**Exercise: finding a wanted formation energy among crystals that contain gallium**

The task is to find, among 10 crystals that contain gallium, a crystal with a formation energy of -0.72 eV/atom, within 0.06 eV/atom. The formation energy is computed for one candidate after another, using LAK in VASP.

For all candidates, the mean atomic mass is known in advance. The values are as follows.

| candidate | mean atomic mass (u) |
|---|---|
| Al5Ga2In3As10 (Pm) | 68.4 |
| GaAs3N4 (P-4m2) | 43.8 |
| AlGaIn2Sb3As (Amm2) | 95.8 |
| GaAuRe2 (P4/mmm) | 159.8 |
| YGaN2 (P4/mmm) | 46.7 |
| Al2GaB3N6 (P3m1) | 20.0 |
| Al2Ga3InN6 (P31m) | 38.5 |
| BaMgGa (P4/nmm) | 77.1 |
| Ga2InB2P5 (I-4m2) | 43.1 |
| ScGa3N4 (Pm-3m) | 38.8 |

Earlier results for crystals that contain gallium show a trend. Those with a higher mean atomic mass mostly have a higher formation energy. We use this to guide the choice.

A first calculation for BaMgGa yields a formation energy of -0.33 eV/atom.

That value is too high. A lower mean atomic mass should help, so we try YGaN2 (46.7 u). The result is -0.75 eV/atom.

The value matches the target within the tolerance. This crystal is the one sought, found after two runs.